# Finding the right biaxial strain in the (001) plane for a target volume per atom of Ni2Cu3Ag (Pm)

At what biaxial strain in the (001) plane is the volume per atom of Ni2Cu3Ag (Pm) equal to 12.063 Å³, within 0.030 Å³? We settle this with PBEsol calculations in VASP. In this set of calculations, runs are possible at -1.2, 0, +1.2 and +2.4 % and nowhere in between.

At 0 %, the first result is 11.902 Å³. So far the result is too low. We know that stretching a crystal usually gives it more volume. That points us to +2.4 %, and this run gives 12.252 Å³. Going by a straight line through the two latest runs, the target sits at about +1.1 %. We run at +1.2 % and obtain 12.079 Å³. That is within the tolerance, so the search ends here after three runs.